Which of the crystals of space group P3 has the formation energy we are after?

Here the goal is a formation energy of −1.816 eV/atom, to within 0.090 eV/atom, and the candidates are 9 crystals of space group P3. Using r2SCAN in VASP 6.6.1, we calculate them one at a time. From previous calculations, the candidates have these values of mean nearest-neighbour distance:

```
candidate,mean nearest-neighbour distance (Å)
ZrSi2GeO8,1.6530
SiSn3O8,1.7976
HfSi2GeO8,1.6502
Sc3Al3Ga2In3BN12,1.9077
TiSi2GeO8,1.6401
Ta3Mo3C2N,2.1146
ScGaIn4N6,2.0624
Ba2SrSi6N2O12,1.7661
Sc3Al3GaIn4BN12,1.9182
```

The choice is guided by a pattern seen earlier in crystals of space group P3. Those whose mean nearest-neighbour distance is larger mostly have a higher formation energy. First up is ZrSi2GeO8, and its formation energy is −2.790 eV/atom. The result is below the target, so we turn to a crystal with a larger mean nearest-neighbour distance, namely SiSn3O8 (1.7976 Å), which gives −1.804 eV/atom. With this result, the search is over: this is the crystal we wanted, found after two runs.